### Among crystals that contain gallium: a crystal with a specified density

The aim is to find, among 8 crystals that contain gallium, one with a density of 10.58 g/cm³, to within 0.07 g/cm³. The density is calculated with MACE-MPA-0 in MACE, one candidate at a time. The candidates are listed below with their mean atomic mass, which is already known.

```
candidate         mean atomic mass (u)
Al2GaAs3 (I-4m2)                    58
GaB5Sb6 (Cm)                        71
Ga5Sb2As2P (Cm)                     77
AlGa5In2As8 (Cm)                    75
TaGa2Ag (I4/mmm)                   107
Li3AlGa2O6 (Cm)                     24
Sc3AlGaN5 (Imm2)                    30
Ga3In5Sb4P4 (Pm)                    87
```

For crystals that contain gallium, earlier data link a higher mean atomic mass to a higher density in most cases, and this steers the selection.

A first calculation, for Ga3In5Sb4P4, gives 5.02 g/cm³. That is too low. The next candidate has a higher mean atomic mass: TaGa2Ag (107 u), which gives 10.54 g/cm³. This crystal is the one sought, and the search ends.